This search asks which of 9 crystals of three elements reaches a minimum direct gap of 3.31 eV, with a tolerance of 0.10 eV. The calculations use rSCAN in VASP and treat the candidates one by one. For these calculations we started from crystal structures that had been relaxed with r2SCAN. To guide the search, we use the mean atomic mass, which is already known for every candidate and is listed in the following table.

| candidate | structure | mean atomic mass (u) |
|---|---|---|
| ScIn5N6 | R3 | 59 |
| Cs2PdF6 | Fm-3m | 54 |
| GaInP2 | R3m | 62 |
| Zn2BeS3 | P3m1 | 39 |
| LiNbO3 | R3c | 30 |
| Ba2CdN2 | I4/mmm | 83 |
| ScAgO2 | R-3m | 46 |
| BaWO4 | I4_1/a | 64 |
| AlIn2As3 | P3m1 | 80 |

A helpful pattern comes from earlier results for crystals of three elements: when the mean atomic mass is higher, the minimum direct gap is mostly smaller. We use this to decide where to look.

To get started, we calculate GaInP2 and obtain 1.05 eV. Since the result is too low, the next candidate should have a lower mean atomic mass. Zn2BeS3, at 39 u, gives 3.38 eV. That is close enough to 3.31 eV, which makes this crystal the one we wanted. We needed two runs to find it.